Calculations with PBEsol in VASP are used to search 14 crystals that contain tin for one with an effective electron mass of 0.481 mₑ, within 0.020 mₑ. Only one candidate is calculated at a time.

For each candidate, the band gap has been calculated previously. These values are collected in the table.

| candidate | structure | band gap (eV) |
|---|---|---|
| SrSn2PbO6 | Pmm2 | 1.25 |
| Sr3Ti2SnO9 | P4/mmm | 1.85 |
| ZnSnO2 | Cm | 1.22 |
| TiSnPb2O6 | I4mm | 2.43 |
| Zr2SnPb3O9 | P4mm | 2.26 |
| K2SnSe3 | P-1 | 1.61 |
| Li8GeSnO8 | Amm2 | 3.21 |
| AlInSn2O6 | R3 | 1.15 |
| SiSn3O8 | Immm | 1.39 |
| SiGe2SnO8 | P2 | 2.18 |
| Cd4SiSnO8 | C2/m | 0.31 |
| SiSn2N4 | P2_1/m | 1.08 |
| KLaZrSnO6 | P-42_1m | 2.89 |
| SnSiO4 | P6_3mc | 2.95 |

Earlier results for crystals that contain tin show a tendency for a larger band gap to go with a larger effective electron mass, and this tendency guides the search. The first candidate is SiGe2SnO8, and its effective electron mass is found to be 0.242 mₑ. This is too low, so a crystal with a larger band gap is taken next: KLaZrSnO6, whose band gap is 2.89 eV. It gives 0.439 mₑ. If the last two results are joined by a straight line, the target corresponds to a band gap of roughly 3.04 eV. Among those not yet calculated, SnSiO4 (2.95 eV) is nearest, and the result is 0.483 mₑ. This crystal meets the target within the tolerance, and no further candidates are examined after three runs.